### Choice of the pressure for a wanted volume per atom in YAl5N6 (P-3m1)

The volume per atom of YAl5N6 (P-3m1) is to be brought to 8.819 Å³, within 0.020 Å³. The required pressure is found by runs with r2SCAN, done in VASP. Only the settings 0, 4, 8 and 12 GPa are available for runs.

The starting point is 0 GPa. There, 9.234 Å³ is found. 8 GPa is chosen next. The reason is that the current value is too high and pressure lowers the volume per atom. The run at 8 GPa gives 8.955 Å³. The target is placed at about 11.9 GPa by a straight line through the last two runs. The run at 12 GPa, the nearest setting, gives 8.829 Å³. With this, the tolerance is met after three runs. No further runs are made.

The runs are collected in the table below. They are given in the order in which they were carried out.

```
pressure (GPa),volume per atom (Å³)
0,9.234
8,8.955
12,8.829
```